**Setting the Fermi velocity of Mo (bcc) through adjustment of the pressure**

Using VASP with PBE, a series of runs is made to locate the pressure at which the Fermi velocity of Mo (bcc) matches 7.88 ×10⁵ m/s to within 0.01 ×10⁵ m/s. The available runs are restricted to 0, 2.5, 5 and 7.5 GPa.

The search begins at 7.5 GPa, where the value is 7.95 ×10⁵ m/s. The first run was made at one end of the range of settings, and its value came out too high. Only settings on one side of it therefore remain, so 2.5 GPa was run next, giving 7.81 ×10⁵ m/s. Fitting a straight line to the last two results puts the target at roughly 5.0 GPa. The closest setting that can be used is 5 GPa, and it gives 7.88 ×10⁵ m/s. This run, at 5 GPa, gives 7.88 ×10⁵ m/s, which is close enough to 7.88 ×10⁵ m/s. The search took three runs.